Calculations with PBEsol, run in VASP 6.6.1, are used to find the biaxial strain in the (0001) plane that gives SiO2 (P6_3/mmc) a mean nearest-neighbour distance of 1.6201 Å within 0.0008 Å. Only the settings -1, 0, +1 and +2 % are available for runs.

At 0 %, the first calculation yields 1.6099 Å. It is known that stretching a crystal usually moves its atoms apart. With the current value too low, this points to +2 % as the next setting, which gives 1.6197 Å. The result lies within the tolerance of the target value, so the search is complete after two runs.